The aim is to find, among 14 lead-doped crystals, a crystal whose substitution energy is 0.815 eV to within 0.200 eV. Candidates are calculated one after another using PBEsol in the unnamed code. The change in volume per atom of each candidate is known from earlier calculations and is listed below.

```
candidate    crystal structure                                                                 defect  change in volume (%)
ThGa2                   P6/mmm  Pb-doped, −0.75% biaxial strain in the (0001) plane, cell of 24 atoms                  1.09
Ni2Pt2SiGe3                 Pm                                             Pb-doped, cell of 32 atoms                  3.62
In3AgP2Te2               P-4m2                                             Pb-doped, cell of 32 atoms                  1.17
Zr2HfTiN4                 P2/m                                             Pb-doped, cell of 32 atoms                  2.88
Al3Ni2                   P-3m1                                             Pb-doped, cell of 30 atoms                  2.31
Pt2Bi3Sb                   R-3                                             Pb-doped, cell of 24 atoms                  0.68
Ni4Si3Ge                    R3                                             Pb-doped, cell of 32 atoms                  3.18
Al2CoAg                 P4/mmm                                             Pb-doped, cell of 32 atoms                  3.04
Cu5Au3Sn8                 P2/m                                             Pb-doped, cell of 32 atoms                  0.64
Al2GaInP4                  R3m                                             Pb-doped, cell of 32 atoms                  2.52
InPt7                    Fm-3m                                             Pb-doped, cell of 32 atoms                  0.75
Ti5Sn3                P6_3/mcm                                             Pb-doped, cell of 32 atoms                  0.43
Cu3AsS4                 Pmn2_1                                             Pb-doped, cell of 32 atoms                  4.80
Ti2AlN                P6_3/mmc                                             Pb-doped, cell of 32 atoms                  3.40
```

For lead-doped crystals, previous results indicate that the substitution energy is mostly higher where the change in volume per atom is larger. The choice of candidates is guided accordingly.

Pb-doped In3AgP2Te2 is calculated first. Its substitution energy is 1.074 eV. The last value being too high, Pb-doped ThGa2 follows, with a smaller change in volume per atom of 1.09 %. It returns 1.821 eV. Pb-doped ThGa2 does not follow the expected trend: its result lies further from the target. This shows that change in volume per atom is not all that counts. The search continues. Since the value exceeds the target, the next candidate has a smaller change in volume per atom. This is Pb-doped Ti5Sn3 (0.43 %), which yields 0.906 eV. This is the crystal that was sought, and the search ends here.